## Determination of the strain along [0001] under uniaxial stress that gave Ga2InAu2 (P6_3/mmc) the wanted density

At which strain along [0001] under uniaxial stress does the density of Ga2InAu2 (P6_3/mmc) come to 10.68 g/cm³, within 0.01 g/cm³? r2SCAN calculations in VASP were used to find out. Only the settings 0, +1, +2 and +3 % were available for runs.

At +1 %, the initial run yielded 10.64 g/cm³.

The last result was too low. The next setting, 0 %, was chosen on the side indicated by the fact that stretching a crystal usually lowers its density. It gave 10.68 g/cm³.

This was within the tolerance, and the search ended after two runs.